### Tuning the mean nearest-neighbour distance of PtSe2 (CdI2 type) by biaxial strain in the (0001) plane

The question is which biaxial strain in the (0001) plane gives PtSe2 (CdI2 type) a mean nearest-neighbour distance of 2.5274 Å, allowing a deviation of 0.0010 Å. I answer it with SIESTA, at the LDA level. For this question I am restricted to runs at 0, +1, +2 and +3 %.

At 0 % the result is 2.5192 Å.

With the value too low at this point, I use the fact that stretching a crystal usually moves its atoms apart. Accordingly I run +1 % next, which gives 2.5273 Å. This is within the tolerance, so I stop here.